## Screening crystals that contain cadmium for a wanted bulk modulus

Goal: among 14 crystals that contain cadmium, find one with a bulk modulus of 71.75 GPa (tolerance 3.00 GPa). Each candidate is calculated separately in SevenNet at the SevenNet-l3i5 level. The table below gives the volume per atom of the candidates as found in earlier calculations.

| candidate | volume per atom (Å³) |
|---|---|
| ZnCd2Se2S (I-4m2) | 26.5 |
| MgZnCdCuO4 (Pm) | 13.3 |
| ScCd (CsCl type) | 22.3 |
| Mg2ZnCdSe4 (P4/mmm) | 21.4 |
| ZnCdW2O8 (P2) | 12.4 |
| AlGaCdTe4 (I-4) | 33.9 |
| Ba2MnCdO4 (P4/mmm) | 17.9 |
| MgZn2CdSe4 (P3m1) | 26.1 |
| Sr2Cd5Cu5 (P-6m2) | 21.2 |
| ScCdGe (P6_3mc) | 20.5 |
| Cd5HgSe3S3 (P3m1) | 28.2 |
| CdGeAsP (R3m) | 25.7 |
| ZnCdGeSnO6 (R3) | 11.9 |
| GaCdSbSe (R3m) | 29.9 |

For crystals that contain cadmium, earlier results link a larger volume per atom with a lower bulk modulus in most cases. Candidates are picked with this in mind.

1. Beginning with Mg2ZnCdSe4 gives 65.75 GPa.
2. The result is below target. Next comes ScCdGe, whose volume per atom is smaller at 20.5 Å³, and it gives 70.02 GPa.

Close enough to 71.75 GPa, so this crystal is the answer. Stopped after two runs.